Which pressure gives CoBiSO2 (Pmm2) the mean nearest-neighbour distance we want?

The task is to find the pressure at which CoBiSO2 (Pmm2) has a mean nearest-neighbour distance of 2.065 Å, within 0.001 Å. I use optB88-vdW in SIESTA 5.4.2 for the calculations. Keep in mind that the calculations cover just 0, 1.5, 3 and 4.5 GPa. Values in between were not computed.

Starting at 0 GPa, I obtain 2.071 Å. The current result is too high. I use the fact that pressure usually brings the atoms closer together to choose the side, and run 1.5 GPa. The result is 2.067 Å. Still not far enough, although the direction is right. The run at 4.5 GPa gives 2.061 Å. According to a linear estimate from the last two runs, about 2.5 GPa should hit the target. The nearest available choice is 3 GPa. It yields 2.065 Å. That is within the tolerance, which ends the search.

The following table gathers the runs described above, listed in the order I ran them.

```
pressure (GPa)  mean nearest-neighbour distance (Å)
0                                             2.071
1.5                                           2.067
4.5                                           2.061
3                                             2.065
```